This section searches 8 films that contain phosphorus for a net spin moment per atom of 0.70 μB, with a tolerance of 0.02 μB. The net spin moment per atom is calculated for each candidate in turn, with PBE in VASP. All structures used here had previously been relaxed with PBEsol.

The table below lists the density of states near the Fermi level of every candidate, taken from earlier calculations.

```
candidate         crystal structure                     film  DOS within 0.2 eV of the Fermi level (states/eV per atom)
CrPdSbP(10-10)                    –    7 Å, P at the surface                                                      0.574
Mn3BP2(100)                       –    8 Å, B at the surface                                                      0.687
Mn3P2Te(100)                      –   8 Å, Te at the surface                                                      0.714
Mn3AsP2(100)                      –   8 Å, As at the surface                                                      0.774
BaMn2P2(101)                      –   11 Å, P at the surface                                                      0.677
MnP(100)                          –    8 Å, P at the surface                                                      0.798
Ba3Mn6Sb2P4(101)                  –  11 Å, Sb at the surface                                                      0.650
SrCo2P2(101)                 I4/mmm                   10.6 Å                                                      0.636
```

Among films that contain phosphorus, a higher density of states near the Fermi level has mostly gone with a larger net spin moment per atom in earlier results, and the search uses this as a guide.

For the first candidate, BaMn2P2(101), the result is 0.75 μB.

The result is above the target. The next candidate, Ba3Mn6Sb2P4(101), has a lower density of states near the Fermi level of 0.650 states/eV per atom and gives 0.70 μB.

With this result the target is met, and the search among the crystals is complete.